The target is a lattice parameter a of 5.4844 Å ± 0.0100 Å for AlP (zinc blende). The required share of P replaced by As is found from LDA runs in CP2K. Calculations are available only at 0, 25, 50, 75 and 100 %.

We begin at 75 % and obtain 5.5797 Å.
This is too high, and one run does not show the direction, so a second run follows at 25 %. It gives 5.4786 Å.
With this result within tolerance, the search for 5.4844 Å ends.
An exact 5.4844 Å would follow at about 27.9 %, interpolated between runs.